Using the unnamed code with PBEsol, we searched for the pressure that brought the volume per atom of PtSe2 (CdI2 type) to 18.36 Å³, within a tolerance of 0.07 Å³. Only the settings -1, 0, 0.7, 1.5, 3, 5, 7.5 and 10 GPa were available for the calculations.

A first calculation was performed at 0 GPa and yielded 18.68 Å³. The result was too high, so the next setting was taken on the side indicated by the relation that pressure lowers the volume per atom. 3 GPa was then calculated, giving 18.11 Å³. A straight line through the last two runs reached the target at about 1.68 GPa. The nearest available setting, 1.5 GPa, gave 18.37 Å³. The result was accordingly accepted as matching the target of 18.36 Å³, and the search was stopped.